# Finding the pressure at which SiGe2C (P-6m2) has a desired lattice parameter c

The aim was to find the pressure at which SiGe2C (P-6m2) attained a lattice parameter c of 6.999 Å within 0.030 Å. Calculations were performed with r2SCAN+D3(BJ) in GPAW. Only the settings 0, 0.5, 1 and 1.5 GPa were available for the calculations.

The starting point was 0 GPa, with a result of 7.554 Å. The next step followed from the fact that pressure usually shortens the lattice parameters. Given that the value so far was too high, 0.5 GPa was evaluated and produced 7.273 Å. A linear estimate based on the last two runs gave about 0.99 GPa, and the next calculation was made at the nearest setting, 1 GPa. It gave 7.128 Å. Drawing a straight line through the last two points gave an estimate of about 1.44 GPa. The nearest available setting was 1.5 GPa, which gave 7.009 Å. The result was accordingly accepted as matching the target of 6.999 Å, and the search was stopped.